A target Fermi velocity among crystals that contain aluminium

We search 12 crystals that contain aluminium for a Fermi velocity of 7.279 ×10⁵ m/s, within 0.300 ×10⁵ m/s. Candidates are calculated one by one with AM05 in Elk. The structures were relaxed beforehand with r2SCAN. The mean atomic mass of every candidate is known in advance. It is listed below.

```
candidate          mean atomic mass (u)
MnAlNi2 (Heusler)                  49.8
AlAu (CsCl type)                  112.0
AlIr (CsCl type)                  109.6
AlRu (CsCl type)                   64.0
AlAu (R-3m)                       112.0
TiAl (P4/mmm)                      37.4
MnAlCu2 (Heusler)                  52.3
AlNi (Cmcm)                        42.8
MnAlCo2 (Heusler)                  49.9
TaAl (Cmmm)                       104.0
V2Al (I4/mmm)                      43.0
NbAl (Cmmm)                        59.9
```

A guide for crystals that contain aluminium: when the mean atomic mass is higher, the Fermi velocity is mostly higher. Earlier results show this.

We start with AlNi, which gives 6.069 ×10⁵ m/s. The value is too low. Next comes MnAlCu2, whose mean atomic mass is higher, at 52.3 u. It gives 7.347 ×10⁵ m/s. This is the crystal we looked for.